### Finding the biaxial strain in the (0001) plane that gives MgCdTe2 (R3m) a chosen mean nearest-neighbour distance

At which biaxial strain in the (0001) plane does the mean nearest-neighbour distance of MgCdTe2 (R3m) reach 2.8333 Å, within 0.0010 Å? Calculations with PET-OMat-S in UPET answer this. Calculations are available only at -3, -2, -1 and 0 %.

The first run, at −3 %, gives 2.8036 Å. −1 % comes next and gives 2.8245 Å. It was chosen because the value so far is too low and stretching a crystal usually moves its atoms apart. A linear estimate from the last two runs puts the target near −0.2 %. The closest available setting is 0 %, which gives 2.8334 Å. This meets the target of 2.8333 Å within the tolerance after three runs.

All runs described above are collected here in order.

| strain (%) | mean nearest-neighbour distance (Å) |
|---|---|
| −3 | 2.8036 |
| −1 | 2.8245 |
| 0 | 2.8334 |